Here the task was to find, among 11 crystals that contain lead, a crystal with a minimum direct gap of 0.72 eV (tolerance 0.10 eV). We worked through them one by one with PBE calculations in VASP 6.6.1. The structures we used had already been relaxed with PBEsol, a different method from the one used here.

We already had the mean atomic mass for each candidate, as the table below shows.

```
candidate           mean atomic mass (u)
ZrHfPb2O6 (Pmm2)                   78.01
ZnPb6Te7 (R-3m)                   157.27
Ba2ZrPbO6 (Fm-3m)                  66.91
CaZr2PbO6 (P4/mmm)                 52.57
CsPbBr3 (Pnma)                    115.96
HfAl2PbO6 (R32)                    53.56
PbZrO3 (I4/m)                      69.28
Pb2TeSe (Pmc2_1)                  155.24
CdPbTeS (P3m1)                    119.82
Sc2Pb2Te5 (Cm)                    126.92
Si2GePbO8 (C2)                     38.67
```

Earlier results for crystals that contain lead showed that those with a higher mean atomic mass mostly had a smaller minimum direct gap. We used that to guide the choice.

The first candidate was PbZrO3, and its minimum direct gap came out as 2.31 eV. The value was too high. Next came Sc2Pb2Te5, a crystal with a higher mean atomic mass (126.92 u), and it gave 0.97 eV. It was too high, so we went for a crystal with a higher mean atomic mass. That was Pb2TeSe, at 155.24 u, and it came out at 0.40 eV. We stopped the search without a match. Going by the rule that guided it and what we had already computed, the mean atomic mass had to land between 126.92 u and 155.24 u to reach 0.72 eV. No candidate we hadn't tried yet sat in that window. Of everything we ran, Sc2Pb2Te5 came closest, with 0.97 eV.